Finding the pressure that gives Sn (bcc) a chosen lattice parameter a

The question is which pressure brings the lattice parameter a of Sn (bcc) to 3.7109 Å, within 0.0060 Å. Calculations with mBEEF in VASP answer it. The available settings are 0, 1.5, 3 and 4.5 GPa. No others can be run.

Starting at 0 GPa yields 3.7242 Å.

So far the result is too high. Since pressure usually shortens the lattice parameters, the next setting is 1.5 GPa. It gave 3.6935 Å. No available setting hits 3.7109 Å within the tolerance. The target lies between the results for 0 GPa and 1.5 GPa. The closest is 0 GPa, with 3.7242 Å. Interpolating linearly between 0 GPa and 1.5 GPa gives about 0.6 GPa.